## Choosing the pressure for a desired lattice parameter a in TiPbN2 (R-3m)

This section determines the pressure for which TiPbN2 (R-3m) attains a lattice parameter a of 3.1559 Å, to within 0.0030 Å, using PBE calculations in VASP. Only the settings 0, 2, 4, 6 and 8 GPa are available for the runs.

At 0 GPa, the first run gives a value of 3.1959 Å. So far the value is too high. Since pressure usually shortens the lattice parameters, the next setting should lie on the side that corrects this, and 2 GPa was chosen. It gave 3.1824 Å. Drawing a straight line through the last two runs places the target near 5.9 GPa. The closest setting that can be used is 6 GPa, and there the result is 3.1573 Å. The value now agrees with the target of 3.1559 Å within the tolerance, and the search is complete after three runs.